A crystal is sought among 8 crystals of three elements whose phonon-limited resistivity at 300 K lies within 0.50 μΩ cm of 9.95 μΩ cm. The candidates are calculated in turn with PBEsol, run in the unnamed plane-wave code. Earlier calculations give the following values of Drude plasma energy for the candidates.

| candidate | Drude plasma energy (eV) |
|---|---|
| Ti3Ru2W (P4/mmm) | 5.80 |
| TaMoN2 (Imm2) | 4.91 |
| ZrHfC (R3m) | 3.96 |
| ZnNiCu2 (P4/mmm) | 5.88 |
| Mg2Ni3P (R-3m) | 4.95 |
| SrIrGe3 (I4mm) | 4.05 |
| LaCd2Ge2 (P-3m1) | 4.67 |
| Hf2GaC (R-3m) | 4.47 |

For crystals of three elements, earlier results suggest that a higher Drude plasma energy usually comes with a lower phonon-limited resistivity at 300 K, so the choice follows that trend.

We start with ZrHfC, which gives 22.32 μΩ cm. A candidate with a higher Drude plasma energy should bring the value down. The next one is Mg2Ni3P, whose Drude plasma energy is 4.95 eV, and it gives 15.33 μΩ cm. From a linear estimate, the target corresponds to a Drude plasma energy of roughly 5.71 eV. We therefore calculate Ti3Ru2W, whose Drude plasma energy of 5.80 eV is nearest to this, and obtain 9.92 μΩ cm. In total three runs were needed, and the crystal found is Ti3Ru2W, with 9.92 μΩ cm.